Pressure as a handle on the lattice parameter a of NaInGeS4 (P6_3)

Here's a search for the pressure at which NaInGeS4 (P6_3) has a lattice parameter a of 6.1549 Å (tolerance 0.0200 Å). All runs are PBE, done in VASP. We can only run at 0, 2, 4 and 8 GPa, which means the closest match among those is the best we can report.

Starting at 0 GPa, the result is 6.4296 Å. As the value is too high and pressure usually shortens the lattice parameters, the search shifts to 4 GPa. That run gave 6.2202 Å.

That was a step in the right direction but too small. At 8 GPa, further on, the result is 6.1185 Å. So the search ends without a match. The results for 4 GPa and 8 GPa bracket 6.1549 Å, but both are outside the tolerance. The nearest is 8 GPa at 6.1185 Å, and a linear interpolation suggests the target would be reached at about 6.6 GPa.

Below is the full list of runs, in the same order as they were carried out.

| pressure (GPa) | a (Å) |
|---|---|
| 0 | 6.4296 |
| 4 | 6.2202 |
| 8 | 6.1185 |